**Finding the thickness of a film with (001) faces that gives LiAlO2 (P4_12_12) a chosen electron affinity**

We want to find the thickness of a film with (001) faces at which LiAlO2 (P4_12_12) has an electron affinity of 2.579 eV, within 0.006 eV. To find it, we use calculations with PBEsol, carried out in Quantum ESPRESSO. Calculations are available only at the following settings: 4.7, 7.8, 11 and 14.1 Å.

The first run, at 14.1 Å, gives 2.448 eV. Since the first run already sat at one end of the range of settings and its value was too low, the remaining candidates all lie on one side of it. Of these, 7.8 Å comes next, and it gives 2.539 eV. The change was in the right direction but not large enough. So we move further, to 4.7 Å, which gives 2.575 eV. With this, the target of 2.579 eV is met within the tolerance, and the search is complete.

For reference, the runs described above are collected in the following table, in the order they were carried out.

| thickness (Å) | electron affinity (eV) |
|---|---|
| 14.1 | 2.448 |
| 7.8 | 2.539 |
| 4.7 | 2.575 |